The question is which pressure gives TaMo7 (C2/m) a mean nearest-neighbour distance of 2.706 Å, within 0.002 Å. It was answered by calculations with r2SCAN in VASP. Bear in mind that we can only look at 0, 4, 8 and 16 GPa, since those are the settings for which runs can be done here.

The search begins at 16 GPa, which gives 2.684 Å. The value so far is too low. Since pressure usually brings the atoms closer together, the next setting to try is 4 GPa, which gives 2.719 Å.

A straight line through the last two runs reaches the target at about 8.5 GPa. The nearest available setting is 8 GPa, which gives 2.707 Å. The search is finished: the result lies within the tolerance, reached in three runs.